This search goes through 10 sheets that contain gallium to find one with an ionisation energy of 6.0 eV within 0.1 eV. The calculations use HSE06@PBE in GPAW 26.7.0, one crystal at a time. The geometries were taken from an earlier relaxation with PBE.

Previous calculations have established the band gap of each candidate. These values are collected here.

| candidate | band gap (eV) |
|---|---|
| Ga2S3 | 1.25 |
| GaSb3Te4Se2 | 0.91 |
| Ga3Te2S | 2.43 |
| GaN | 3.41 |
| GaGeBiSe4 | 0.99 |
| GaP | 2.11 |
| GaIn2S3 | 2.65 |
| GaGeSbSe4 | 0.60 |
| Ga3In3Te2Se4 | 2.00 |
| Ga2NCl | 3.12 |

In earlier results for sheets that contain gallium, crystals with a larger band gap were mostly found to have a higher ionisation energy. This is taken into account when selecting the next candidate. We start with GaP, which gives 5.8 eV. The result lies below the target. We therefore move to a larger band gap and calculate GaIn2S3 (2.65 eV), which yields 6.8 eV. From a linear estimate through the last two results, the target lies near a band gap of 2.22 eV. The closest remaining candidate is Ga3Te2S, at 2.43 eV, which gives 5.9 eV. This crystal therefore meets the requirement, which completes the search.